Finding a crystal with a target Debye temperature among crystals that contain strontium

The task: find, among 10 crystals that contain strontium, a crystal whose Debye temperature comes within 10 K of 194 K. SIESTA computes one candidate after the other with WC. Each candidate's mean nearest-neighbour distance comes from earlier calculations and appears in the table below.

```
candidate   structure  mean nearest-neighbour distance (Å)
SrSe2          I4/mcm                               2.7080
SrBiSbO6         P312                               2.1109
SrS2           I4/mcm                               2.4503
BaSrTiSnO6      F-43m                               2.1473
SrPb3O4         Pm-3m                               2.5929
SrSb2O6         P-31m                               2.0941
BaSrHf2O6       Fm-3m                               2.2354
SrLi4N2      I4_1/amd                               2.0809
BaSrO2          P-6m2                               2.6097
SrTe2          I4/mcm                               3.0302
```

The search draws on a trend in earlier results for crystals that contain strontium. Those with a larger mean nearest-neighbour distance mostly show a lower Debye temperature.

We begin with SrLi4N2, which gives 496 K.

To bring the value down, we try SrTe2, with a mean nearest-neighbour distance of 3.0302 Å, which is larger. It returns 194 K.

With that, the search finds its crystal and ends.